# A crystal with a given electronic permittivity among crystals that contain sulfur

This section looks for an electronic permittivity of 5.15 among 9 crystals that contain sulfur, with a tolerance of 0.03. Calculations use r2SCAN in the unnamed code and are done one by one.

For each candidate, the minimum direct gap from earlier calculations is shown in the table.

| candidate | structure | minimum direct gap (eV) |
|---|---|---|
| BaWS4 | I4_1/a | 1.85 |
| Na2CuPS4 | I-4 | 2.51 |
| CaS | rock salt | 3.63 |
| MgZn3S4 | P-43m | 2.94 |
| LiTaCu2S4 | P-42m | 2.43 |
| BeCd3Se2S2 | Cmm2 | 1.78 |
| BaCdSO | Cmcm | 2.21 |
| AlS | Pnnm | 2.19 |
| SiS2 | C222_1 | 3.10 |

Among crystals that contain sulfur, earlier results link a larger minimum direct gap to a lower electronic permittivity in most cases. We use this to choose. We start with SiS2, which gives 4.83. The result falls short of the target. We move to Na2CuPS4, with a smaller minimum direct gap of 2.51 eV, and get 4.98. A straight line through the last two results puts the target at a minimum direct gap of about 1.84 eV. Of those left, BaWS4 is nearest, with 1.85 eV. It gives 5.14. This crystal is the one that was looked for.